Our task is to find the pressure that brings the change in volume per atom of CaHfAl2O6 (R32) to -2.259 %, within 0.200 %. Each trial is a calculation with r2SCAN, run in VASP. Runs can only be made at 2.5, 5, 7.5 and 10 GPa.

We start at 7.5 GPa. The result is -3.388 %. The result is too low, but one point alone does not show the direction. A second run at 10 GPa gives -4.388 %. Drawing a straight line through the last two results, we expect the target near 4.7 GPa. We run at 5 GPa, the closest setting available, and obtain -2.331 %. We are now within the tolerance, and the search is complete.